Screening point defects in crystals that contain cerium for a given change in volume per atom

Which of 8 point defects in crystals that contain cerium has a change in volume per atom of 2.378 %, within 0.100 %? The change in volume per atom is calculated with PBEsol in GPAW, one candidate at a time.

Earlier calculations give the distance to the site's neighbours of each candidate, as listed below.

| candidate | crystal structure | defect | mean distance to neighbours (Å) |
|---|---|---|---|
| CeAl2 | cubic Laves | 25% Zr | 3.2424 |
| LaCeFe2Si2 | P4mm | Ba-doped, cell of 24 atoms | 3.2925 |
| CeMo2Si2C | Cmmm | Lu-doped, +1% biaxial strain in the (110) plane, cell of 24 atoms | 2.5877 |
| CeB6 | Pm-3m | La-doped, cell of 28 atoms | 3.0168 |
| CeNi2Ge2 | I4/mmm | 10% Ga | 2.4062 |
| CeCu2SiGe | I4mm | 25% Ni | 2.3447 |
| LaCeRu4 | F-43m | Ba-doped, cell of 24 atoms | 3.2646 |
| CeRuPO | P4/nmm | 25% N | 2.2786 |

Earlier results for point defects in crystals that contain cerium link distance to the site's neighbours and change in volume per atom: where the distance to the site's neighbours is larger, the change in volume per atom is mostly larger. This rule guides the search.

First up is CeRuPO with 25% N, with a result of 0.128 %. That lies below the target. Choosing a larger distance to the site's neighbours leads to Lu-doped CeMo2Si2C, at 2.5877 Å, which gives −0.313 %. Contrary to the rule of thumb, Lu-doped CeMo2Si2C lands further from the target. Distance to the site's neighbours alone does not decide the outcome, and the search continues. Since the value is too low, CeAl2 with 25% Zr follows, with its larger distance to the site's neighbours of 3.2424 Å. The result is −3.791 %. The result for CeAl2 with 25% Zr moved away from the target, against the rule of thumb, so distance to the site's neighbours is not all that counts. The search goes on. Since the value is too low, Ba-doped LaCeFe2Si2 follows, with its larger distance to the site's neighbours of 3.2925 Å. The result is 2.386 %. Its result matches the target of 2.378 % within the tolerance, and the search stops after four runs.